# Al3GaO6 (Cm): solving for the share of Al replaced by In at a wanted lattice parameter b

Question: at what share of Al replaced by In does the lattice parameter b of Al3GaO6 (Cm) reach 3.34 Å, within 0.02 Å? I answered this with MACE-MPA-0 calculations in MACE. Only 0, 33.3, 66.7 and 100 % can be run, and nothing in between.

A first run at 33.3 % yields 3.04 Å.
Below the target, and one run cannot tell which way to move. At 0 %: 2.96 Å.
Wrong direction. Going to the other side, at 100 %, gives 3.35 Å.
This meets the target within the tolerance. Total: three runs.